## TiSn3Se6S2 (P3m1): finding the right pressure for a target lattice parameter a

This search looks for the pressure that brings the lattice parameter a of TiSn3Se6S2 (P3m1) to 3.73 Å (tolerance 0.01 Å). Calculations use PET-MAD-S 1.6+D3(BJ) in UPET. The available settings are limited to 0, 1.5, 3 and 4.5 GPa, and the answer must be sought among these.

Starting point 4.5 GPa, result 3.66 Å. The value so far is too low. Since pressure usually shortens the lattice parameters, the next run uses 1.5 GPa, which gives 3.71 Å. Going by a linear estimate, about 0.3 GPa. The nearest setting is 0 GPa, giving 3.73 Å. That matches 3.73 Å within the tolerance. Search finished.